Adjustment of pressure to meet a minimum optical phonon frequency specification for NiRuSi2 (P4/mmm)

Question: at which pressure does the minimum optical phonon frequency of NiRuSi2 (P4/mmm) reach 129.52 cm⁻¹, within 0.50 cm⁻¹? Calculations with PBE in CP2K 2026.2 are used to answer it. Runs are available only at 0, 1.5, 3 and 6 GPa.

Starting at 6 GPa yields 136.59 cm⁻¹. Too high at the extreme setting means every candidate left lies on one side of it. The next run uses 1.5 GPa and returns 129.59 cm⁻¹. That is within tolerance of the target, so the search stops here.